A worked example: biaxial strain in the (0001) plane and the minimum optical phonon frequency of SiH (P-3m1)

For SiH (P-3m1), we look for the biaxial strain in the (0001) plane that gives a minimum optical phonon frequency of 404.7 cm⁻¹ (within 1.0 cm⁻¹). Calculations with r2SCAN+D3(BJ) in VASP will tell us. We can only run the calculation at a fixed set of settings. These are -3, -2, -1 and 0 %.

We begin with a run at -2 %. It returns 413.0 cm⁻¹. We are too high, and one point says nothing about the slope. Next we run at 0 %, and get 398.3 cm⁻¹. A linear estimate gives about -0.9 %. We pick -1 %, the closest available setting. The run gives 405.4 cm⁻¹. The result lies within the tolerance. The search is over after three runs.